In this example, runs with PBE in VASP are made at different settings of biaxial strain in the (110) plane until the mean nearest-neighbour distance of Zr2SiGeO8 (I-4) lies within 0.0002 Å of 1.8013 Å. Runs can be carried out at -1.5, 0, +1.5 and +3 %, and at no other setting.

The first run, at -1.5 %, gives 1.7933 Å. So far the value is too low. It is known that stretching a crystal usually moves its atoms apart. The search therefore moves to 0 %, with the result 1.8009 Å. The change was in the right direction but too small. Going on to +1.5 % gives 1.8019 Å. Thus no setting qualifies. The target of 1.8013 Å is bracketed by 0 % and +1.5 %, adjacent in the list of settings, and both fall outside the tolerance. Closest: 0 %, with 1.8009 Å. Linear interpolation between the two results: about +0.6 %.